**Matching a required longitudinal speed of sound within a set of crystals of three elements**

Which of 12 crystals of three elements has a longitudinal speed of sound of 3.919 km/s, within 0.100 km/s? Candidates were calculated one at a time using PET-OMat-S in UPET 0.3.1.

Earlier calculations had given the following values of mean nearest-neighbour distance for the candidates.

<table>
<tr><th>candidate</th><th>structure</th><th>mean nearest-neighbour distance (Å)</th></tr>
<tr><td>WMoN2</td><td>Pmm2</td><td>2.185</td></tr>
<tr><td>Cu2SO</td><td>R-3m</td><td>2.229</td></tr>
<tr><td>CoNi2Pt</td><td>R3m</td><td>2.506</td></tr>
<tr><td>Ga8P3N5</td><td>P3m1</td><td>2.068</td></tr>
<tr><td>Fe2Co7Pd</td><td>P3m1</td><td>2.473</td></tr>
<tr><td>MnCoNi</td><td>P3m1</td><td>2.431</td></tr>
<tr><td>Sc2CN</td><td>R-3m</td><td>2.285</td></tr>
<tr><td>CoNiB</td><td>Fmmm</td><td>2.120</td></tr>
<tr><td>Li2VSe2</td><td>P-4m2</td><td>2.560</td></tr>
<tr><td>CoNiSn2</td><td>P4/mmm</td><td>2.744</td></tr>
<tr><td>RuWN2</td><td>Cc</td><td>2.046</td></tr>
<tr><td>Li4BrCl3</td><td>C2/m</td><td>2.562</td></tr>
</table>

Previous results for crystals of three elements had shown that a larger mean nearest-neighbour distance was mostly accompanied by a lower longitudinal speed of sound, and the next pick was based on this. The initial candidate, Fe2Co7Pd, yielded a longitudinal speed of sound of 4.898 km/s. The value was above the target. Li4BrCl3 followed, with a larger mean nearest-neighbour distance of 2.562 Å, and yielded 4.652 km/s. Too high. The next candidate, CoNiSn2, had a larger mean nearest-neighbour distance (2.744 Å) and gave 3.536 km/s. The search was closed after three runs with no crystal found. The guiding rule and the results placed the required mean nearest-neighbour distance between 2.562 Å and 2.744 Å. No remaining candidate had a mean nearest-neighbour distance in that interval. The nearest value recorded was 3.536 km/s, for CoNiSn2.